Determination of the pressure that yields a prescribed lattice parameter a in CuAgO4 (Amm2)

At which pressure does the lattice parameter a of CuAgO4 (Amm2) come to 4.30 Å, within 0.01 Å? This is determined below with PET-MAD-S 1.6 in UPET 0.3.1. The settings considered here are restricted to 0, 2.5, 5 and 7.5 GPa.

An initial run is made at 0 GPa and results in 4.37 Å. It is known that pressure usually shortens the lattice parameters. With the current value too high, the calculation was therefore repeated at 5 GPa, which yielded 4.24 Å. A straight line through the last two runs reaches the target at about 2.7 GPa. The nearest available setting, 2.5 GPa, gives 4.30 Å. With this value, the target of 4.30 Å is met within the tolerance, so the search was ended after three runs.